The task was to find the biaxial strain in the (001) plane at which the volume per atom of Al2NiCu (P4/mmm) reached 12.27 Å³, within 0.02 Å³. This was determined with PBEsol calculations in VASP. No runs could be made outside the settings 0, +1.2, +2.4 and +3.6 %.

At +1.2 %, the initial run yielded 12.37 Å³.

The last result was too high. The next setting, 0 %, was chosen on the side indicated by the fact that stretching a crystal usually gives it more volume. It gave 12.27 Å³. This satisfied the target value, 12.27 Å³, within the tolerance. The search was stopped after two runs.